### Locating the pressure at which KI (NiAs type) reaches a target mean nearest-neighbour distance

Using MACE with MACE-MPA-0, we locate the pressure at which KI (NiAs type) reaches a mean nearest-neighbour distance of 3.4314 Å to within 0.0100 Å. The available settings are limited to 0, 1, 2 and 3 GPa.

The search begins at 0 GPa, which gives 3.6113 Å. The current value is too high. Since pressure usually brings the atoms closer together, the next run uses 2 GPa and gives 3.4276 Å. This lies within the tolerance of the target, and the search ends here.